Goal for Sr2AlSbO6 (Fm-3m): find the strain along [110] under uniaxial stress at which its minimum direct gap reaches 1.25 eV, within 0.01 eV. We calculate this with PBE+D4 in CP2K 2026.2. The available settings are limited to 0, +0.75, +1.5 and +2.25 %, and the answer must be sought among these.

First run at 0 %: 1.43 eV. Since the first run already used an extreme setting and its value was too high, the search can only move one way. +0.75 % is next and gives 1.37 eV. The linear estimate says about +2.25 %. We ran the nearest available setting, +2.25 %, and got 1.26 eV. That is within the tolerance, so the search stops here after three runs.

To keep track, the runs just described are listed here in the order they were made.

| strain (%) | minimum direct gap (eV) |
|---|---|
| 0 | 1.43 |
| 0.75 | 1.37 |
| 2.25 | 1.26 |